A step-by-step search among crystals of two elements for a target mean nearest-neighbour distance

Here is our question. Which of 11 crystals of two elements has a mean nearest-neighbour distance of 2.87 Å, within 0.06 Å? We calculate the mean nearest-neighbour distance for one candidate at a time, using PBE+D3(BJ) in CP2K 2026.2. Here are the candidates with their mean atomic mass. These values are known in advance.

```
candidate         mean atomic mass (u)
In2O (Pn-3m)                     81.88
LaB6 (Pm-3m)                     29.11
B2Te5 (I4/m)                     94.23
In2Te3 (R-3m)                   122.49
Zn3P2 (Pn-3m)                    51.62
K3Sb (Fm-3m)                     59.76
SrSi (Cmcm)                      57.85
AgBr (rock salt)                 93.89
AlAs (wurtzite)                  50.95
RbI (rock salt)                 106.18
P2C (Pa-3)                       24.65
```

The mean atomic mass is a good guide here. For crystals of two elements, earlier results show that a higher mean atomic mass mostly means a larger mean nearest-neighbour distance. We choose candidates with this in mind. The search starts at LaB6. There the mean nearest-neighbour distance is 1.85 Å. The target is higher than this. We move to a crystal with a higher mean atomic mass. That is In2O, at 81.88 u. The result is 2.21 Å. The result is below what we want. We turn to In2Te3, which has a higher mean atomic mass of 122.49 u. Its calculation gives 2.96 Å. By a straight line through the last two points, the target lies near 117.62 u in mean atomic mass. RbI (106.18 u) is nearest and gives 3.68 Å. This step did not help. The result for RbI went the wrong way. The mean atomic mass is only a rough guide. So we keep searching. Since the value is too high, AgBr is tried next because of its lower mean atomic mass of 93.89 u. Its result is 2.88 Å. This is the crystal we were looking for. The search stops here.